**Search over biaxial strain in the (001) plane for a target volume per atom of Zn3Cd2TeSe4 (Imm2)**

At which biaxial strain in the (001) plane does the volume per atom of Zn3Cd2TeSe4 (Imm2) come to 26.40 Å³, within 0.06 Å³? Runs with PBE in VASP were made to find out. Only the settings -3, -1.5, 0, +1.5 and +3 % were available for the runs.

The first run, at 0 %, gave 27.13 Å³.

The value so far was too high. Since stretching a crystal usually gives it more volume, the next run used −3 %, which gave 26.43 Å³.

That met the target of 26.40 Å³ within the tolerance, so the search stopped.